The candidates are 11 crystals of three elements. The goal is a density of 5.278 g/cm³, within 0.400 g/cm³. We calculate the density of one candidate after another, with r2SCAN in the unnamed code.

For every candidate, the mean atomic mass is already available:

```
candidate	structure	mean atomic mass (u)
Si5Ge2Sn	Cm	50.5
V2Zn5In	C222	68.0
GaInO3	R-3	46.5
TiAgS2	R3m	55.0
Zr3TiN4	P4/mmm	47.2
Ni3Cu3Sn2	P-6m2	75.5
ZnGeO2	P4/nmm	42.5
Si2GeN4	I-42d	26.4
Hf4CN3	Pm-3m	96.0
PtRuW2	Pmm2	166.0
NbPbS2	P6_3/mmc	91.1
```

Earlier results for crystals of three elements help here. In these, the density is mostly higher when the mean atomic mass is higher.

1. First candidate: PtRuW2. Result: 18.431 g/cm³.
2. The value is too high. A lower mean atomic mass should help, so we try Si5Ge2Sn (50.5 u). It gives 3.751 g/cm³.
3. The last two results give a straight line. The target lies at a mean atomic mass of about 62.5 u. Of the candidates left, V2Zn5In is closest (68.0 u). It gives 7.242 g/cm³.
4. A linear estimate from the last two results gives a mean atomic mass of about 58.2 u. The closest remaining candidate is TiAgS2 (55.0 u). Its result is 5.175 g/cm³.

TiAgS2 meets the target with 5.175 g/cm³.